The workflow varies the biaxial strain in the (0001) plane for MgZn3O4 (P3m1). It stops when the calculated strain normal to the plane is within 0.200 % of 0.892 %. All runs use PET-OMat-S+D3(BJ) in UPET 0.3.1. Runs are possible only at the following settings: -2, -1, +1 and +2 %.

The starting setting is -2 %. The calculated value there is 1.941 %. The current value is too high. It is known that a crystal that is stretched in a plane usually gets thinner across it. The search therefore moves to +1 %, which gives -1.019 %. Fitting a straight line to the last two runs gives an estimate of -0.9 %. The run is made at -1 %, the nearest available setting. The result is 0.951 %. This meets the tolerance. The workflow ends the search.